**Finding the strain along [0001] under uniaxial stress that gives MgCuSe2 (R3m) the wanted uniaxial stress**

The task here is to find the strain along [0001] under uniaxial stress at which MgCuSe2 (R3m) has a uniaxial stress of −0.99 GPa, allowing 0.10 GPa either way. The calculations use PET-OMat-S in UPET. For this question, I am limited to -2, -1, +1 and +2 %.

I start with a run at +2 % and obtain 0.93 GPa. My result is too high at this point. Since more stretching needs more tensile stress, the next setting should be −1 %. It gives −0.51 GPa.

From the last two runs, a straight line suggests about −2.0 %. I take −2 %, the nearest available setting, which gives −1.03 GPa. The run at −2 % gives −1.03 GPa and so meets the target. I stop here.